### Finding the uniaxial strain along z for a target volume per atom in InAs (zinc blende)

The goal is a volume per atom of 28.36 Å³ for InAs (zinc blende), within 0.04 Å³. The setting varied is the uniaxial strain along z. Calculations use r2SCAN in the unnamed plane-wave code. Only the settings -3, -2.5, -2, -1.5, -0.5 and 0 % are available for runs.

A first calculation is made at 0 %. It returns 28.51 Å³. The value so far is too high. Since stretching a crystal usually gives it more volume, the next setting is taken from the side this points to. That setting is -2 %. It gives 27.94 Å³. The last two results define a straight line. This line meets the target at about -0.53 %. The next run uses the nearest setting, -0.5 %, and gives 28.36 Å³. This meets the tolerance. The workflow ends the search.

The runs described above are listed below in chronological order.

| strain (%) | volume per atom (Å³) |
|---|---|
| 0 | 28.51 |
| -2 | 27.94 |
| -0.5 | 28.36 |